Which of 14 crystals of space group Im-3m that contain ruthenium has a transverse speed of sound of 3.78 km/s, within 0.04 km/s? Candidates are calculated one after another with PBEsol in VASP 6.6.1. Below, the candidates appear with their mean atomic mass, which is known in advance.

```
candidate  mean atomic mass (u)
Al4Ni3Ru                  48.13
Al4NiRu3                  58.73
Al4Co3Ru                  48.22
Ti4BeRu3                  62.96
Ti4Be3Ru                  39.95
Sc4CuRu3                  68.32
Ru3OsSi4                  75.72
ScTi3Ru4                  74.10
Al4Ru3Os                  75.17
Al4RuOs3                  97.46
Al3Ru4Si                  64.16
Al4CoRu3                  58.76
AlRu4Si3                  64.44
RuOs3Si4                  98.01
```

Earlier results for crystals of space group Im-3m that contain ruthenium show that those with a higher mean atomic mass mostly have a lower transverse speed of sound. This guides the choice among the candidates.

For Al4CoRu3, the first candidate, the calculation gives 3.85 km/s. Too high a value calls for a higher mean atomic mass. The candidate Ti4BeRu3, with 62.96 u, is calculated next and gives 3.75 km/s. This is the crystal the search was looking for, found after two runs.